Using PBEsol in VASP 6.6.1, the density is calculated candidate by candidate until one of the 13 crystals that contain arsenic comes within 0.200 g/cm³ of 5.531 g/cm³.

Already available for all candidates is the mean atomic mass, given in this table.

```
candidate   structure  mean atomic mass (u)
Ag2PbAsP         P4mm                 105.8
CaZn2SbAs        P3m1                  73.5
LuWAs3           R-3c                 116.7
Al3InAs4           Pm                  61.9
Ga3B2As5          R3m                  60.5
MoSiAs         P4/nmm                  66.3
NiIrAs         P4/nmm                 108.6
InAsO4         P3_121                  42.3
Cd6Sb3As         R-3m                 111.5
Al3GaSb3As       Amm2                  73.9
Ga5Sb3AsP         R3m                  82.0
TaWMo2As6          Cm                 100.6
InAs           P4/mmm                  94.9
```

Within crystals that contain arsenic, earlier results point to a higher density for those with a higher mean atomic mass, in most cases. This serves as a guide in the search.

The search begins with InAsO4, which gives 4.662 g/cm³. Since the value is below the target, a candidate with a higher mean atomic mass is chosen: Al3InAs4, at 61.9 u. Its result is 4.264 g/cm³. Contrary to the rule of thumb, Al3InAs4 took the value further from the target. Clearly mean atomic mass does not decide everything, and the search continues. Since the value is below the target, a candidate with a higher mean atomic mass is chosen: CaZn2SbAs, at 73.5 u. Its result is 5.406 g/cm³. With this result, the search has found its crystal.